Searching crystals that contain scandium for a wanted band gap

We search 13 crystals that contain scandium for a band gap of 4.224 eV, within 0.100 eV, calculating one candidate after another with PBEsol as implemented in SIESTA.

The table below summarizes what earlier calculations give for the formation energy of each candidate.

```
candidate	structure	formation energy (eV/atom)
ScAlN2	P4/mmm	-1.7891
Sc2AlBiO6	P-6m2	-2.7026
ScPb2AsS6	Fm-3m	-0.4822
ScZr3S4	Pm-3m	-1.8060
Sc3CuTe2S3	P-62m	-0.9863
ScGaO3	C2/m	-2.8426
YSc2Al2N5	C2/m	-1.8168
Sc2GaInSiO8	Cm	-2.6881
ScGaN2	P4/mmm	-1.2580
ScAl3O6	Cm	-3.2578
ScMn3S4	R-3m	-1.0421
ScInS3	Cm	-1.3005
La3ScC	Pm-3m	0.1110
```

Among crystals that contain scandium, earlier results indicate that the formation energy and the band gap tend to move in opposite directions. This is used to guide the choice.

First up is ScGaO3, which gives 3.326 eV. The last result is too low, which points to a crystal with a lower formation energy. For ScAl3O6, with -3.2578 eV/atom, we get 4.217 eV. With 4.217 eV, ScAl3O6 reaches the target of 4.224 eV, after two runs.